At which biaxial strain in the (010) plane does the mean nearest-neighbour distance of Sc3Al4GaN8 (Cm) reach 1.934 Å, within 0.002 Å? Calculations with PBEsol in VASP can answer this. Runs were possible at a fixed set of settings only. These were -2, -1, 0, +1 and +2 %.

We start at +1 %. The result is 1.941 Å. The current value is too high. Here the physics helps, since stretching a crystal usually moves its atoms apart. The next setting is therefore −1 %. It gives 1.925 Å. Draw a straight line through the last two points. It reaches the target near +0.1 %. At 0 %, the nearest option, the result is 1.933 Å. The target is reached, and the search ends after three runs.